The task is to find, among 15 crystals of space group R-3m, a crystal whose density is 7.58 g/cm³ to within 0.50 g/cm³. I run r2SCAN calculations in VASP for one candidate after another.

As a guide, here is the known mean atomic mass of each candidate.

```
candidate,mean atomic mass (u)
ScAlGeO,40.14
HgPbSe2,141.43
ZrHf,134.86
TiMo,71.91
Ca2HgB2O6,36.21
Zr2AlRh4Sb,92.85
BaNa6Sb,49.63
V2N,38.63
TiMoC2,41.96
KHF2,19.53
Cs4Au7Sn2,165.22
Bi,208.98
BaPb3,189.73
HfWC2,96.59
Hf4CN3,96.00
```

Earlier results on crystals of space group R-3m link a higher mean atomic mass to a higher density in most cases, and I rely on that when picking candidates.

For BaNa6Sb, the first crystal I calculate, the result is 2.21 g/cm³. Since the value is too low, I choose a crystal with a higher mean atomic mass, namely HgPbSe2 at 141.43 u. Its result is 8.88 g/cm³. If I draw a straight line through the last two results, the target falls at a mean atomic mass of about 123.54 u. The closest remaining candidate is ZrHf, at 134.86 u, and it yields 9.82 g/cm³. With ZrHf the value moved the wrong way, which shows that the mean atomic mass is not the only thing that matters. The search goes on. To bring the value down, I go to a crystal with a lower mean atomic mass: HfWC2 (96.59 u). It gives 14.26 g/cm³. I expected HfWC2 to come closer, but its result moved away from the target. The mean atomic mass is clearly not all that counts, so I continue. To bring the value down, I go to a crystal with a lower mean atomic mass: TiMo (71.91 u). It gives 7.37 g/cm³. That matches the target of 7.58 g/cm³, and I stop after five runs.